For Si2Ge7Sn3 (Cm), we look for the biaxial strain in the (010) plane at which the volume per atom comes to 25.436 Å³, allowing 0.070 Å³ either way. We use PET-OMat-S in UPET for each calculation. One practical point before we go on: calculations can be done only at -2, -1, 0, +1 and +2 %.

The first run, at -1 %, gives 25.807 Å³. The value so far is too high. Since stretching a crystal usually gives it more volume, the next run uses -2 %, and it gives 25.460 Å³. This result is within the tolerance, and we are done after two runs.